## Screening crystals of space group I-4 for a target shear modulus

Here is how I searched 13 crystals of space group I-4 for a shear modulus of 9 GPa, within 1 GPa. The runs used PET-MAD-S 1.6 in UPET, one candidate at a time. Below is what earlier calculations give for the mean nearest-neighbour distance of each candidate.

| candidate | mean nearest-neighbour distance (Å) |
|---|---|
| Li8PH2N | 1.99 |
| BeCdGe2As4 | 2.37 |
| MgZnSnSe4 | 2.49 |
| SiGe5N8 | 1.80 |
| GeSn5N8 | 1.97 |
| Cd4HgTe5 | 2.84 |
| ZnCu2SiS4 | 2.21 |
| Li2AlInS4 | 2.33 |
| Al2CuAgS4 | 2.30 |
| BeAg2GeS4 | 2.24 |
| Zn2GeSnAs4 | 2.47 |
| TiCrBi2O8 | 1.85 |
| MgCdGe2P4 | 2.39 |

The choice follows a trend seen for crystals of space group I-4: where the mean nearest-neighbour distance is larger, the shear modulus is mostly lower.

The first run was for TiCrBi2O8. It gave a shear modulus of 42 GPa. The value was too high, so the next candidate needed a larger mean nearest-neighbour distance. ZnCu2SiS4 has 2.21 Å. Its result was 33 GPa. The result was above the target. So I went to a larger mean nearest-neighbour distance and chose Zn2GeSnAs4 (2.47 Å). That gave 36 GPa. The rule of thumb failed for Zn2GeSnAs4. Its result moved away from the target, so mean nearest-neighbour distance doesn't decide everything. The search went on. A result that high called for a larger mean nearest-neighbour distance. The next candidate, Cd4HgTe5, with a mean nearest-neighbour distance of 2.84 Å, gave 9 GPa. That matches 9 GPa within the tolerance. This is the one. It took four runs.